## The share of Si replaced by Ge at which ZrSi2 (Cmcm) reaches a chosen maximum zone-centre vibration frequency

Using r2SCAN in the unnamed plane-wave code, we calculate the maximum zone-centre vibration frequency of ZrSi2 (Cmcm) at several values of the share of Si replaced by Ge until it reaches 431 cm⁻¹, within 7 cm⁻¹. Calculations are available only at 0, 12.5, 62.5, 87.5 and 100 %, so the answer has to be chosen from among these settings.

A first calculation at 100 % yields 252 cm⁻¹. We started at one end of the available settings, and the value there is too low. Only the settings on the opposite side can help, so the next run uses 62.5 % and yields 364 cm⁻¹. This moved towards the target but fell short, so we go further, to 0 %, and obtain 450 cm⁻¹. A linear estimate based on the last two runs gives about 14 %. The nearest possible setting, 12.5 %, yields 432 cm⁻¹. This is within the tolerance, so the search ends here after four runs.